## Share of Ce replaced by La as a handle on the volume per atom of Ce (fcc)

Here's the question: at which share of Ce replaced by La does the volume per atom of Ce (fcc) reach 24.735 Å³, to within 0.300 Å³? We answer it with PBEsol calculations in VASP. The runs available to us cover 0, 12.5, 75 and 100 %, and nothing in between.

Our first run is at 100 %, and it returns 33.693 Å³. Look at where we started: an end of the range, and the value was already too high. Only one direction is left, so we go to 75 %, which gives 30.920 Å³. Drawing a straight line through these two points, the target falls at roughly 19 %. We go to 12.5 %, the closest setting we can use, and get 24.612 Å³. That is within the tolerance, so we stop.

To keep track, the table below lists every run in the order we made them.

| share replaced (%) | volume per atom (Å³) |
|---|---|
| 100 | 33.693 |
| 75 | 30.920 |
| 12.5 | 24.612 |